Calculations with PBEsol in the unnamed code are made for one candidate at a time, to find which of 12 crystals that contain tantalum has a basal-plane phonon-limited resistivity at 300 K of 27 μΩ cm within 1 μΩ cm. The candidates are listed below together with their Drude plasma energy, taken from earlier calculations.

```
candidate  structure  Drude plasma energy (eV)
Ta2P3          P-6m2                      3.17
Ta2Al3Co        R-3m                      3.57
Ta2PtRu       I4/mmm                      6.31
TiTaNbC3        I4mm                      6.46
TiTa2C3       I4/mmm                      6.75
HfTa2C3       I4/mmm                      6.78
TaNbVC2          R3m                      4.83
ZrTaC2        P4/mmm                      6.36
TiTaCN           R3m                      6.84
TaWMoAs3          R3                      4.48
TaNbC           P3m1                      3.00
TiTaN         P4/nmm                      3.86
```

Earlier results for crystals that contain tantalum show that a higher Drude plasma energy mostly goes with a lower basal-plane phonon-limited resistivity at 300 K. This is used to guide the choice.

1. The first candidate is ZrTaC2, for which a basal-plane phonon-limited resistivity at 300 K of 18 μΩ cm is obtained.
2. The result falls short of the target, and a candidate with a lower Drude plasma energy is therefore chosen, namely TaNbVC2 (4.83 eV). It yields 18 μΩ cm.
3. As the value is too low, Ta2Al3Co is calculated next, its Drude plasma energy being lower at 3.57 eV. The result is 40 μΩ cm.
4. The last two results, joined by a straight line, suggest a Drude plasma energy of about 4.31 eV. Among those left, TaWMoAs3 (4.48 eV) is closest, and it gives 27 μΩ cm.

The crystal sought is thus found after four runs.